Biaxial strain in the (100) plane required for a given maximum atomic spin moment of MnFe2PdB2 (Cmm2)

The question is which biaxial strain in the (100) plane brings the maximum atomic spin moment of MnFe2PdB2 (Cmm2) to 2.041 μB, within 0.004 μB. It is answered by PBEsol calculations carried out with GPAW. Runs are available at 0, +1, +2 and +3 % and at no intermediate or further settings.

A first run at +3 % results in 2.119 μB.

The first run used a setting at one end of the available range, and the result was too high. Only settings on one side are therefore left, and +1 % was run next. It gave 2.063 μB.

A straight line through the last two runs reaches the target at about +0.2 %. The nearest available setting is 0 %, which gives 2.039 μB.

The target is reached at 0 %, where the value is 2.039 μB.